Among 15 films with (11-20) faces, one with an ionisation energy of 6.5 eV (tolerance 0.1 eV) is sought. The ionisation energy is calculated candidate by candidate using HSE06@PBE in GPAW 26.7.0. The geometries come from an earlier relaxation with PBEsol.

The band gap of each candidate, known from earlier calculations, is listed below.

```
candidate	crystal structure	film	band gap (eV)
MgZnCd2S4(11-20)	P3m1	10.0 Å	3.1
AlInAsP(11-20)	R3m	12.2 Å	1.6
Ga2In2Sb3As(11-20)	–	9 Å, As at the surface	1.5
GaInN2(11-20)	R3m	10.1 Å	1.5
AlInO3(11-20)	R3c	5.2 Å	3.1
Al2O3(11-20)	R3m	7.6 Å	5.0
Zn2TeSe(11-20)	R3m	8.3 Å	2.6
Cd2TeSe(11-20)	R3m	6.7 Å	2.2
AlBP2(11-20)	P3m1	7.0 Å	1.9
CaPbS2(11-20)	R-3m	6.1 Å	1.0
MgZnTe2(11-20)	P3m1	6.6 Å	3.0
SiSn(11-20)	P3m1	6.4 Å, H-capped	2.0
LiAlO2(11-20)	R-3m	4.2 Å	4.2
K4PdPt(11-20)	R-3m	8.0 Å	1.1
TlBiTeSe(11-20)	R3m	4.4 Å	1.8
```

For films with (11-20) faces, previous results suggest that the ionisation energy is mostly higher when the band gap is larger, and the candidates are chosen with this in mind.

First, AlInAsP(11-20) is calculated: 5.5 eV. As the result is too low, the search moves to a larger band gap, choosing Zn2TeSe(11-20) (2.6 eV). This gives 5.9 eV. A straight line through the last two results puts the target at a band gap of about 4.1 eV. Of the candidates left, LiAlO2(11-20) comes nearest (4.2 eV), and it gives 6.5 eV. With this result the crystal sought has been found, and the search ends.